# The density of Sb2Se3 (Pnma) as we varied the strain along [001] under uniaxial stress

We used VASP with PBE+D3(BJ) to work out which strain along [001] under uniaxial stress gave Sb2Se3 (Pnma) a density of 6.140 g/cm³, allowing 0.004 g/cm³ either way. Only the settings -4.5, -3, -1.5 and 0 % are admissible for the calculations.

The first run, at 0 %, gave 6.056 g/cm³. Since stretching a crystal usually lowers its density, and our value was too low, we went to −3 % next. It came out at 6.118 g/cm³. A straight line through the last two runs reached the target at about −4.1 %. The nearest setting available was −4.5 %, and it gave 6.141 g/cm³. That was within the tolerance, so we stopped there.